We seek the share of Cd replaced by Be that brings the mean nearest-neighbour distance of CdTe (zinc blende) to 2.512 Å, within 0.020 Å, using PBEsol calculations in Quantum ESPRESSO. Only the settings 0, 25, 75 and 100 % are available for calculation.

The first run is at 25 % and gives 2.598 Å.

The result exceeds the target. To find the direction, a second run is made at 100 %, giving 2.429 Å.

The last two runs, joined by a straight line, put the target near 63 %. Run at 75 %, the closest available: 2.505 Å.

This is within the tolerance, and the search ends.